At which biaxial strain in the (001) plane does the strain normal to the plane of B2SbAs (P-4m2) reach 0.6 %, within 0.1 %? This was determined with PBE calculations in Quantum ESPRESSO 7.5. Runs are restricted to -2, -1, +1 and +2 %.

The first run, at +2 %, gives -1.1 %. So far the result is too low, and a crystal that is stretched in a plane usually gets thinner across it. The search therefore moves to +1 %, where the value is -0.5 %. A straight line through the last two runs reaches the target at about -0.8 %. The nearest available setting is -1 %, which gives 0.5 %. With this value inside the tolerance, the search is complete.